## Picking a crystal by its maximum zone-centre phonon frequency without LO shift from crystals that contain iodine

Which of 13 crystals that contain iodine has a maximum zone-centre phonon frequency without LO shift of 487 cm⁻¹, within 30 cm⁻¹? The maximum zone-centre phonon frequency without LO shift is calculated with PBEsol in VASP 6.6.1, one candidate at a time. The mean atomic mass of each candidate, known beforehand, is listed below.

| candidate | structure | mean atomic mass (u) |
|---|---|---|
| Na6CdI8 | Fm-3m | 84.37 |
| CsSr2AsI2 | P-6m2 | 106.15 |
| CuBiPI | R3m | 107.60 |
| Zn2AsI | P3m1 | 83.15 |
| CsNaI2O8 | R-3m | 44.81 |
| Ni2AsI | R3m | 79.80 |
| Fe2AsI | P-6m2 | 78.38 |
| AgI | rock salt | 117.39 |
| CsRbI2 | P-3m1 | 118.04 |
| Zn2AsI | R3m | 83.15 |
| K2IBrO6 | Cm | 38.10 |
| TlBiI4 | Cmmm | 153.49 |
| Na2SnPbI6 | P4/mmm | 113.33 |

The mean atomic mass serves as a guide here, since earlier results for crystals that contain iodine show that a higher mean atomic mass mostly comes with a lower maximum zone-centre phonon frequency without LO shift.

First run: Ni2AsI, giving 274 cm⁻¹.

The result is below the target. We move to a lower mean atomic mass and take CsNaI2O8 (44.81 u), which gives 840 cm⁻¹.

A straight line through the last two results gives a target mean atomic mass of about 66.63 u. Fe2AsI, at 78.38 u, is the closest one left and yields 311 cm⁻¹.

The search stops here. To reach the target of 487 cm⁻¹, the crystal should have a mean atomic mass between 44.81 u and 78.38 u. No untried candidate lies in this window. The nearest value came from Fe2AsI: 311 cm⁻¹.